Task: find the pressure at which TaNbSi2 (R-3m) has a lattice parameter a of 3.55 Å (tolerance 0.01 Å). Method: PBEsol, in VASP. Only the settings 0, 5, 10 and 20 GPa are available for calculation.

The first run is at 0 GPa and gives 3.61 Å. Result so far: too high. Known relation: pressure usually shortens the lattice parameters. Next setting accordingly: 10 GPa. Value: 3.54 Å. The target is 3.55 Å, and this result is within the tolerance. Total: two runs. Exact value 3.55 Å: at about 8.57 GPa, by interpolation between runs.